Suppose we need the volume per atom of InP (zinc blende) to be 25.375 Å³, within 0.009 Å³. We find the strain along [001] under uniaxial stress that achieves this by calculating with Vashishta in LAMMPS at one setting after another. Keep in mind that the search is limited to the settings 0, +0.8, +1.6 and +2.4 %, because runs can only be carried out at these.

A first run at 0 % returns 25.262 Å³.
The result so far is too low. Since stretching a crystal usually gives it more volume, the next setting should lie on the side that corrects this, so we ran +1.6 %, which gave 25.377 Å³.
This result meets the target within the tolerance, so we stopped the search at this point.
To reach 25.375 Å³ exactly, one would need about +1.572 %, as interpolation between the runs shows.